Which of the films that contain niobium has the electron affinity I want?

I look for an electron affinity of 4.760 eV, within 0.100 eV, among 10 films that contain niobium. The calculations are done with PBEsol in VASP, one crystal at a time.

For each candidate the mean nearest-neighbour distance is already available from earlier calculations. I list them here.

```
candidate	crystal structure	film	mean nearest-neighbour distance (Å)
NbVO5(010)	Cm	7.4 Å	1.74
NaNbSe2(11-20)	P6_3/mmc	7.0 Å	2.61
YNbO4(100)	P2_1	5.1 Å	1.97
NbCuO3(11-20)	R-3c	7.7 Å	1.87
NbGaO4(010)	Cmmm	10.0 Å	1.95
KNbS2(11-20)	P6_3/mmc	6.8 Å	2.56
NbInO4(001)	P2/c	5.1 Å	1.91
ScNbO4(001)	P2/c	10.1 Å	1.92
NbN(110)	I4_1md	6.1 Å	2.12
Li2NbBiO6(11-20)	R-3	10.4 Å	1.95
```

Earlier results for films that contain niobium show that those with a larger mean nearest-neighbour distance mostly have a smaller electron affinity. I use this to guide my choice.

My first choice is NbVO5(010), with a result of 5.067 eV. The result is too high. The next candidate should have a larger mean nearest-neighbour distance, so I take NbCuO3(11-20), with 1.87 Å, and obtain 4.700 eV. The result lies within the tolerance of the target, which makes this the crystal I wanted.